## Crystals that contain aluminium: selection by formation energy

Target: a formation energy of −3.1158 eV/atom, within 0.1000 eV/atom. Candidates: 12 crystals that contain aluminium. Each is calculated in turn with SCAN, using VASP 6.6.1. Earlier calculations give the mean nearest-neighbour distance of each candidate:

```json
[
  {"candidate": "Hf2Al3Ni", "structure": "R-3m", "mean nearest-neighbour distance (Å)": 2.66},
  {"candidate": "AlIn3N4", "structure": "P3m1", "mean nearest-neighbour distance (Å)": 2.05},
  {"candidate": "SrTiAl2O6", "structure": "I-42m", "mean nearest-neighbour distance (Å)": 1.95},
  {"candidate": "Al4Cu", "structure": "I4/mmm", "mean nearest-neighbour distance (Å)": 2.67},
  {"candidate": "Al3CoNiRu", "structure": "P3m1", "mean nearest-neighbour distance (Å)": 2.46},
  {"candidate": "LaTiAlPbO6", "structure": "F-43m", "mean nearest-neighbour distance (Å)": 2.07},
  {"candidate": "AlInBiAs", "structure": "R3m", "mean nearest-neighbour distance (Å)": 2.57},
  {"candidate": "LuYAl2O6", "structure": "P-3m1", "mean nearest-neighbour distance (Å)": 1.92},
  {"candidate": "AlGaInP3", "structure": "P3m1", "mean nearest-neighbour distance (Å)": 2.38},
  {"candidate": "Ti2Al6Mo", "structure": "C222", "mean nearest-neighbour distance (Å)": 2.65},
  {"candidate": "AlN", "structure": "NiAs type", "mean nearest-neighbour distance (Å)": 2.03},
  {"candidate": "Y2AlInN4", "structure": "P-4m2", "mean nearest-neighbour distance (Å)": 2.12}
]
```

Earlier results for crystals that contain aluminium show that those with a larger mean nearest-neighbour distance mostly have a higher formation energy. This guides the choice.

1. Ti2Al6Mo is calculated first and gives −0.1777 eV/atom.
2. To lower the result, the next crystal has a smaller mean nearest-neighbour distance: SrTiAl2O6, 1.95 Å, giving −3.1684 eV/atom.

This matches the target of −3.1158 eV/atom, so this crystal is the one sought. The search ends after two runs.